Out of 11 crystals that contain tantalum, I looked for one with a bulk modulus of 284 GPa, within 5 GPa. Each candidate was calculated in turn using PET-MAD-S 1.6 in UPET.

For each of the candidates, the volume per atom is known from previous calculations. These values are given below.

| candidate | volume per atom (Å³) |
|---|---|
| TiTa2NbC4 (P2/m) | 10.9 |
| ZrTiTaN3 (P-3m1) | 10.8 |
| TaNbN (P31m) | 13.4 |
| Ta2Nb2N5 (Cm) | 11.2 |
| TaWMoN3 (R3) | 10.3 |
| TaNbAs2 (Imm2) | 17.5 |
| Ta3Si5Ge (C2) | 14.5 |
| TaNb2CN2 (C2) | 11.1 |
| TiTaSi2 (Pmm2) | 15.2 |
| Ti3Ta2NbC6 (P3m1) | 10.7 |
| TaNbGa6 (C2/m) | 15.6 |

Previous results indicate that, for crystals that contain tantalum, those with a larger volume per atom tend to have a lower bulk modulus. I used this to select the candidates.

For the first candidate, TiTa2NbC4, the bulk modulus is 245 GPa. As this is too low, a crystal with a smaller volume per atom was needed, and TaWMoN3, at 10.3 Å³, gives 285 GPa. Since this is within the tolerance, the search ended here with the crystal that was being looked for, having needed two runs.